The question is at which biaxial strain in the (100) plane the volume per atom of AlBN2 (P-4m2) reaches 8.461 Å³, within 0.030 Å³. I answered it with PBE calculations in VASP 6.6.1. We can run the calculations at -2, -1, 0, +1 and +2 % and at no other setting.

The first run, at 0 %, gives 8.193 Å³. So far the value is too low. The next setting follows from the fact that stretching a crystal usually gives it more volume, which points to +2 %. Its result is 8.467 Å³. That is within the tolerance, so the search stops here. An interpolation between the runs puts the exact value of 8.461 Å³ at roughly +1.96 %.